### Finding the pressure that gives BaAl2SnO6 (P4/mmm) a target change in volume per atom

I searched for the pressure at which the change in volume per atom of BaAl2SnO6 (P4/mmm) comes to −5.792 %, with a tolerance of 0.300 %, running PET-OMAD-S in UPET 0.3.1. For this I'm restricted to runs at 4, 8, 12 and 16 GPa.

First I tried 4 GPa. That gives −2.165 %.

With the first run placed at one end of the range of settings and its result too high, all remaining candidates lie on a single side. Among them, 12 GPa comes next, and it gives −5.793 %. That meets the target within the tolerance, after two runs.